To find a crystal among 8 crystals of space group Fm-3m with a maximum zone-centre phonon frequency without LO shift of 835.38 cm⁻¹, within 30.00 cm⁻¹, the candidates were calculated one by one with r2SCAN, using the unnamed code. Before the search, the volume per atom of every candidate was available from earlier work, and these values were tabulated as follows.

| candidate | volume per atom (Å³) |
|---|---|
| Cs2LiLaI6 | 45.9 |
| Cs2LiLaF6 | 18.1 |
| Cs2LiLaBr6 | 36.3 |
| Cs2LiLaCl6 | 30.9 |
| MgPb2TeO6 | 12.7 |
| Ba2MgTeO6 | 13.5 |
| Ca2TaAlO6 | 11.3 |
| Cs3AlF6 | 19.9 |

In selecting candidates, I relied on the trend found earlier for crystals of space group Fm-3m: those with a larger volume per atom mostly showed a lower maximum zone-centre phonon frequency without LO shift.

1. Starting with Cs3AlF6, the maximum zone-centre phonon frequency without LO shift was found to be 565.07 cm⁻¹.
2. Since the result was too low, the next candidate was chosen with a smaller volume per atom. This was Ca2TaAlO6 (11.3 Å³), which gave 925.97 cm⁻¹.
3. A linear estimate from the last two results put the target near a volume per atom of 13.5 Å³. The closest remaining candidate was Ba2MgTeO6 (13.5 Å³), which gave 717.95 cm⁻¹.
4. Based on a linear estimate from the last two results, the target corresponded to a volume per atom of about 12.3 Å³. Next came MgPb2TeO6, the nearest remaining candidate (12.7 Å³), which gave 769.76 cm⁻¹.

The closest value obtained was 769.76 cm⁻¹, for MgPb2TeO6. The results up to that point, read together with the rule used to choose candidates, indicated that the wanted crystal would have a volume per atom between 11.3 Å³ and 12.7 Å³. Because no remaining candidate had a volume per atom within that range, the search was concluded after four runs without a match.